Which of 10 crystals that contain thorium has a transverse speed of sound of 2.123 km/s, within 0.060 km/s? The transverse speed of sound is calculated with PBEsol in the unnamed code, one candidate at a time.

The volume per atom of each candidate is known from earlier calculations:

\begin{tabular}{lrr}
\hline
candidate & structure & volume per atom (Å³) \\
\hline
ThCo2Si2 & I4/mmm & 15.238 \\
ThSc3As4 & Pm-3m & 22.176 \\
Th2AsP & P4/mmm & 22.497 \\
ThCs2F6 & P-62m & 18.913 \\
Th2BiN2 & I4/mmm & 22.572 \\
ThPt & Cmcm & 23.891 \\
ThV2H2 & P6/mmm & 12.291 \\
ThYNi4B4C2 & Cmmm & 10.919 \\
ThB12 & Fm-3m & 8.309 \\
ThAg2 & P6/mmm & 21.986 \\
\hline
\end{tabular}

Among crystals that contain thorium, a larger volume per atom mostly goes with a lower transverse speed of sound, according to earlier results. The search uses this as a guide. ThB12 is calculated first. The result is 6.184 km/s. That is too high, so the next candidate has a larger volume per atom: Th2BiN2, with 22.572 Å³. It gives 1.992 km/s. A straight line through the last two results reaches the target at a volume per atom near 22.126 Å³. Next is ThSc3As4, closest at 22.176 Å³, which gives 2.947 km/s. The result is above the target. A crystal with a larger volume per atom is next, Th2AsP at 22.497 Å³, and it gives 2.155 km/s. This is the crystal the search was aiming for.